### Finding the biaxial strain in the (0001) plane that gives Cr2WMoN4 (P3m1) a chosen mean nearest-neighbour distance

Runs with PBE in VASP are used to find the biaxial strain in the (0001) plane that brings the mean nearest-neighbour distance of Cr2WMoN4 (P3m1) to 2.101 Å, within 0.001 Å. Calculations are available only at 0, +0.8, +1.6 and +2.4 %.

A first run at 0 % yields 2.087 Å.

The value so far is too low. Since stretching a crystal usually moves its atoms apart, the next setting is +1.6 %, which gives 2.101 Å. This is within the tolerance, so the search ends after two runs.